We look for a density of 4.320 g/cm³, within 0.300 g/cm³, among 11 crystals that contain vanadium. Each candidate is calculated separately. The method is PBEsol, the program GPAW. We start from the mean atomic mass, which is known for all candidates:

```
candidate          mean atomic mass (u)
VMnPN (Cc)                        37.72
Ti3VSi4 (Pmmm)                    38.36
TaNbV2N4 (Pmm2)                   53.97
TaV3B4 (Imm2)                     47.13
VPt (P4/mmm)                     123.01
ZrTiVN (P-6m2)                    51.01
La2VCuO6 (P4/mmm)                 48.83
MgV3Cu3Pd (P4mm)                  59.27
Hf2VRh (Cmmm)                    127.71
VSe (NiAs type)                   64.96
V2O5 (C2/c)                       25.98
```

We choose the next candidate with a rule from earlier results. For crystals that contain vanadium, the density is mostly higher when the mean atomic mass is higher.

1. Our first choice is TaV3B4. The calculated density is 8.208 g/cm³.
2. The value is above the target. Next comes V2O5, whose mean atomic mass is lower at 25.98 u. The result is 4.232 g/cm³.

The result is close enough to 4.320 g/cm³, and the search stops here.